**Determination of the biaxial strain in the (110) plane that yields a prescribed density in HfC (rock salt)**

For HfC (rock salt), the biaxial strain in the (110) plane giving a density of 12.741 g/cm³ within 0.020 g/cm³ is searched for, using PET-MAD-S 1.6 as implemented in UPET. The settings considered here are restricted to -1, -0.5, 0, +0.5 and +1 %.

Starting at -1 %, the calculation gives 12.847 g/cm³.

It is known that stretching a crystal usually lowers its density. With the current value too high, the calculation was therefore repeated at -0.5 %, which yielded 12.750 g/cm³. The target is thus reached within the tolerance, and the search was completed after two runs.